The task is to find which of 9 crystals that contain barium has an elastic constant C33 of 290.2 GPa, within 9.0 GPa. The elastic constant C33 is calculated for one candidate at a time with PBEsol in VASP. Values of formation energy for each candidate, from earlier calculations, are listed below.

```
candidate,formation energy (eV/atom)
BaSrHgAs2 (P3m1),-0.797
BaIr2P2 (I4/mmm),-0.898
BaSrHf2O6 (I-42m),-3.488
BaSrCdAs2 (P3m1),-0.809
BaAl2Te4 (I422),-0.857
BaMgAl3 (I-4m2),-0.201
BaMgC2O6 (R-3m),-2.253
BaNbPO2 (P4/mmm),-1.949
BaZn2P2 (I4/mmm),-0.669
```

Among crystals that contain barium, a higher formation energy has mostly been found together with a lower elastic constant C33 in earlier results. This trend is used to select candidates.

Starting with BaAl2Te4, the result is 63.5 GPa.

Since the value is below the target, BaSrHf2O6 is chosen next for its lower formation energy of -3.488 eV/atom. It yields 358.4 GPa.

Too high. Moving to a higher formation energy, the next run is BaMgC2O6 (formation energy -2.253 eV/atom), with a result of 87.7 GPa.

Search status: closed, no match. Expected formation energy of the wanted crystal: -3.488 eV/atom to -2.253 eV/atom, as inferred from the completed runs and the search rule. Untried candidates in this interval: none. Closest result: BaSrHf2O6, with 358.4 GPa.